The aim is to find the pressure at which CdZnS2 (P-4m2) has a maximum zone-centre phonon frequency without LO shift of 323.53 cm⁻¹, to within 1.00 cm⁻¹. Calculations were carried out with PBEsol in VASP. The available settings are limited to 0, 1.5, 3 and 4.5 GPa.

The search begins at 0 GPa, where the result is 306.66 cm⁻¹.

The value from the first run, taken at an end of the range, was too low. Since the search cannot go further in that direction, it proceeds to 3 GPa, where the value is 323.25 cm⁻¹. The result is within the tolerance, so no further runs are needed. The search required two runs in total.